## Which biaxial strain in the (001) plane gives MnFe7 (P2/m) the wanted mean nearest-neighbour distance

Runs with MEAM in LAMMPS 22 Jul 2025 were used to locate the biaxial strain in the (001) plane at which the mean nearest-neighbour distance of MnFe7 (P2/m) equals 2.4694 Å to within 0.0010 Å. Only 0, +1, +2 and +3 % are available as settings for the runs.

I started at +3 %, which gives 2.4537 Å. The first result, taken at the outermost setting, was under the target. The search can only move one way from there, so +1 % followed, giving 2.4688 Å. That is within the tolerance, so the search stops here.